For AlInAs2 (P-3m1), the share of As replaced by Sn is varied until the lattice parameter c equals 6.966 Å within 0.030 Å. Each run is an r2SCAN calculation in VASP. Only the settings 0, 5.56, 12.5 and 25 % can be run.

The first run, at 0 %, gives 6.399 Å.

The extreme setting used first gave a value below the target, so the search continues on one side only, with 12.5 %. The result is 6.591 Å.

Correct direction, insufficient step. Next: 25 %. Result: 6.946 Å.

The result meets the target of 6.966 Å within tolerance. The search ends after three runs.